For Ta2O5 (Pmm2), the biaxial strain in the (001) plane was sought at which the density equalled 8.300 g/cm³ to within 0.020 g/cm³. The runs used PET-OMat-S in UPET 0.3.1. Runs were possible only at the following settings: -1, 0, +1 and +2 %.

A first calculation was made at 0 %. The result was 8.199 g/cm³.

At this point the result was too low. It is known that stretching a crystal usually lowers its density. The search therefore moved to −1 %, which gave 8.310 g/cm³.

The tolerance was met at this point, and the search ended.